At which strain along [111] under uniaxial stress does the maximum atomic spin moment of MnSi (P2_13) reach 0.678 μB, within 0.005 μB? We answer this with calculations using LDA in GPAW. For this question, the set of allowed settings is fixed: -1.6, -0.8, 0, +0.8 and +1.6 %.

We start at 0 %. The result is 0.692 μB.
Too high. A single run does not say which way to change the setting, so the next run is at +1.6 %. It gives 0.751 μB.
The last step went the wrong way. The next run is on the other side, at -0.8 %. It gives 0.675 μB.
The target is reached at -0.8 %, where the result is 0.675 μB. This required three runs.
Exactly 0.678 μB would lie at about -0.659 %, by interpolation between the runs.